The aim is to find, among 10 crystals that contain tungsten, a crystal whose density is 10.82 g/cm³ to within 0.30 g/cm³. Candidates were calculated one after another using PBE in VASP 6.6.1. For every candidate, the mean atomic mass is known beforehand and given below.

```json
[
  {"candidate": "WMo (P4/nmm)", "mean atomic mass (u)": 139.90},
  {"candidate": "ReW2MoO12 (P4mm)", "mean atomic mass (u)": 52.61},
  {"candidate": "BaWO4 (I4_1/a)", "mean atomic mass (u)": 64.19},
  {"candidate": "CrWO2 (P-6)", "mean atomic mass (u)": 66.96},
  {"candidate": "TaAlWMo (F-43m)", "mean atomic mass (u)": 121.93},
  {"candidate": "TaCr2W2 (I4/mmm)", "mean atomic mass (u)": 130.52},
  {"candidate": "La2WO6 (R-3)", "mean atomic mass (u)": 61.96},
  {"candidate": "Ta2W3N5 (P-6m2)", "mean atomic mass (u)": 98.35},
  {"candidate": "Ta3Nb4W2Mo (Amm2)", "mean atomic mass (u)": 137.81},
  {"candidate": "W2Mo5N7 (P-6m2)", "mean atomic mass (u)": 67.53}
]
```

The selection is guided by earlier results for crystals that contain tungsten: in these, a higher mean atomic mass mostly goes with a higher density.

1. For Ta2W3N5, the first candidate, the calculated density is 15.40 g/cm³.
2. The value lies above the target. ReW2MoO12, whose mean atomic mass is lower at 52.61 u, is therefore calculated next and gives 6.18 g/cm³.
3. Linear estimate from the last two points: target at a mean atomic mass of about 75.63 u. Closest remaining candidate: W2Mo5N7, at 67.53 u. Result: 10.93 g/cm³.

Since the value is within the tolerance, this crystal is identified as the one sought, and no further candidates need to be examined.